Calculations with r2SCAN in VASP are used to find which of 10 crystals that contain gallium has a formation energy of -3.1494 eV/atom. Candidates are taken one by one, and a deviation of up to 0.1000 eV/atom is accepted. The mean atomic mass of every candidate is known beforehand:

| candidate | structure | mean atomic mass (u) |
|---|---|---|
| GaB2SbAs2 | P3m1 | 60.5 |
| Al2Ga2SbAs3 | Pmm2 | 67.5 |
| Al3Ga2InN6 | P31m | 34.9 |
| GaIn2SbAs2 | Cm | 95.2 |
| YAl2GaO6 | R3 | 30.9 |
| AlGaSbP | Cm | 62.4 |
| GaTlTeSe | P4mm | 120.2 |
| Ga2CuAgTe3Se | P1 | 96.6 |
| Ga6As5P | Cm | 68.7 |
| LaLuGa2O6 | I-42m | 54.9 |

The search relies on a trend seen in earlier results for crystals that contain gallium. Those with a higher mean atomic mass mostly have a higher formation energy.

The first candidate is GaTlTeSe. Its formation energy comes out as -0.1081 eV/atom. That is too high, so the next candidate has a lower mean atomic mass: LaLuGa2O6, with 54.9 u. It gives -2.9249 eV/atom. The value lies above the target, so the next candidate needs a lower mean atomic mass. Al3Ga2InN6, with 34.9 u, gives -1.0525 eV/atom. For Al3Ga2InN6 the value went the wrong way, contrary to the rule of thumb. The mean atomic mass alone does not decide the outcome, and the search continues. Since the value is too high, YAl2GaO6 is chosen next for its lower mean atomic mass, 30.9 u. It gives -3.0979 eV/atom. This crystal meets the target, which ends the search after four runs.